Finding the thickness of a film with (110) faces at which HgTe (zinc blende) reaches a target band gap

The task is to find the thickness of a film with (110) faces at which HgTe (zinc blende) has a band gap of 1.37 eV, to within 0.01 eV. Each run uses HSE06 in VASP. The crystal structures had been relaxed with r2SCAN before these calculations. Runs can only be done at 6.9, 9.2, 11.5 and 13.8 Å. Nothing in between is available.

A first run at 13.8 Å gives a value of 0.92 eV. Run 1 was at an end of the available range. The value was too low. The search continues on the one remaining side. Setting 11.5 Å gives 0.96 eV. The value moved toward the target without reaching it. Going further, to 9.2 Å, gives 1.34 eV. Not far enough yet, so the search moves on to 6.9 Å, which gives 1.37 eV. That is close enough to the target of 1.37 eV, so the search stops here after four runs.